How the band gap of PbTiO3 (I4/m) responds to biaxial strain in the (001) plane

The target is a band gap of 2.381 eV for PbTiO3 (I4/m), with a tolerance of 0.007 eV. The setting varied is the biaxial strain in the (001) plane. Each run uses PBE in CP2K. Only the settings -1.5, -0.75, 0, +0.75 and +1.5 % were available for the runs.

At 0 %, the calculation yields 2.321 eV. This undershoots the target. To learn which way to move, we try -0.75 %. The result is 2.288 eV.

A linear estimate from the last two points puts the target near +1.36 %. We run at +1.5 %, the closest setting available. The result is 2.393 eV. The target lies between the results at 0 % and +1.5 %. The next run is at +0.75 %, between them. It gives 2.358 eV. The settings +0.75 % and +1.5 % are neighbours, and their results bracket the target of 2.381 eV. Both results miss the tolerance. The closest result, 2.393 eV, comes from +1.5 %. Interpolating linearly between the two gives an estimate of about +1.24 %.